**Choice of pressure for a target density of ZrH2 (I4/mmm)**

Target: a density of 6.17 g/cm³ for ZrH2 (I4/mmm), within 0.03 g/cm³. The pressure is varied, and each run is calculated with PBEsol in VASP. Results can be obtained for 0, 5, 10 and 15 GPa, but not for intermediate or other settings.

The first run, at 0 GPa, gives 5.78 g/cm³. The result so far is too low. The search continues on the side indicated by the fact that pressure raises the density, with 10 GPa giving 6.16 g/cm³. The result is within tolerance, which ends the search after two runs.